This section searches for the pressure that gives BeTe (zinc blende) an electronic permittivity of 7.67, within 0.01, using PBEsol in VASP. In this workflow the setting can take the values 0, 2, 4 and 6 GPa and nothing in between.

Our first setting is 0 GPa. The result is 7.54. Since the first run already sat at one end of the range and fell short, the search can only continue in one direction. The next run uses 4 GPa and returns 7.67. With that, the target is reached within the tolerance and the workflow stops.